At which share of Bi replaced by Sb does the maximum zone-centre vibration frequency of Li3Bi (I4/mmm) reach 382.05 cm⁻¹, within 1.00 cm⁻¹? We answer this with a series of PBEsol calculations in VASP. Because the runs could be performed only at 0, 33.3, 66.7 and 100 %, the search for the wanted value is restricted to these settings.

A first calculation at 100 % gives 402.64 cm⁻¹. With the first run at a limit of the range and its value too high, the search could move in one direction only. It turned next to 66.7 %, and the result was 400.74 cm⁻¹.

The direction was right, the distance not yet sufficient, so the next run at 33.3 % gives 389.65 cm⁻¹. The straight line through the two latest points crosses the target at about 10 %, and the nearest available setting, 0 %, yields 382.04 cm⁻¹. This meets the target of 382.05 cm⁻¹ within the tolerance, and the search stops.